This section determines the biaxial strain in the (001) plane at which the mean nearest-neighbour distance of MgNiH2 (P4/mmm) reaches 1.797 Å, within 0.002 Å, using PBEsol calculations in VASP. Runs can be carried out at 0, +1, +2 and +3 %, and at no other setting.

The search begins at 0 %, where the result is 1.786 Å. Physical reasoning fixes the next step. The present value is too low, and stretching a crystal usually moves its atoms apart, so the search continues with +1 %, giving 1.798 Å. The target of 1.797 Å is thereby met within the tolerance, and the search ends after two runs.